For 11 crystals that contain indium, the minimum direct gap is computed one by one with SCAN using GPAW, until a value of 1.876 eV within 0.070 eV is found. The crystal structures were relaxed beforehand with PBE.

The mean atomic mass of each candidate is already known and is listed below.

| candidate | mean atomic mass (u) |
|---|---|
| Sc2Al3In3N8 (Cmm2) | 39.21 |
| GaInAsP (P3m1) | 72.61 |
| GaInCu2O4 (P-3m1) | 46.95 |
| AlGaInAs3 (P3m1) | 72.72 |
| ScInN2 (P3m1) | 46.95 |
| YAlInN3 (Cm) | 45.45 |
| GaInN2 (Pmn2_1) | 53.14 |
| AlGaInP3 (P3m1) | 50.74 |
| LaIn3B4O12 (R32) | 35.93 |
| InTlBrCl (P4mm) | 108.64 |
| In2CdSe4 (spinel) | 93.99 |

In earlier results for crystals that contain indium, the mean atomic mass and the minimum direct gap mostly change in opposite directions: a higher mean atomic mass is accompanied by a smaller minimum direct gap. The choice of candidates follows this trend.

1. The first crystal calculated is ScInN2, with a minimum direct gap of 1.641 eV.
2. Too low a value calls for a lower mean atomic mass, and YAlInN3, with 45.45 u, is calculated next, yielding 1.577 eV.
3. With YAlInN3, the distance to the target increases, so the mean atomic mass cannot be the only relevant quantity. The search is carried on. Since the result is too low, a lower mean atomic mass is required. The candidate Sc2Al3In3N8 (39.21 u) gives 1.875 eV.

The target, 1.876 eV, is met by this crystal, which is therefore the one sought.